Selecting among crystals of space group R3m by minimum direct gap

This section records a search among 11 crystals of space group R3m for one with a minimum direct gap of 1.292 eV, with a tolerance of 0.100 eV. Candidates are calculated one after another with PBEsol using GPAW. For each candidate, the mean nearest-neighbour distance is already known from previous calculations and is tabulated below.

| candidate | mean nearest-neighbour distance (Å) |
|---|---|
| GeSnTeSe | 2.852 |
| Ca3AsPO8 | 1.779 |
| TiCdAsP | 2.389 |
| AgPO3 | 1.689 |
| Cs2GeSnI6 | 3.200 |
| LaTa3Pb3O12 | 2.062 |
| AlBP2 | 2.078 |
| KNO3 | 1.563 |
| ZnSiO3 | 1.794 |
| Mg2PCl | 2.460 |
| ZnPbSe2 | 2.560 |

Among crystals of space group R3m, a larger mean nearest-neighbour distance has mostly gone with a smaller minimum direct gap in earlier results, and the choice of candidates is guided by this. Beginning with LaTa3Pb3O12, the result is 2.888 eV. The result is above the target, which points to a crystal with a larger mean nearest-neighbour distance. ZnPbSe2, whose mean nearest-neighbour distance is 2.560 Å, gives 1.329 eV. The search therefore ends here, after two runs, with this crystal as the answer.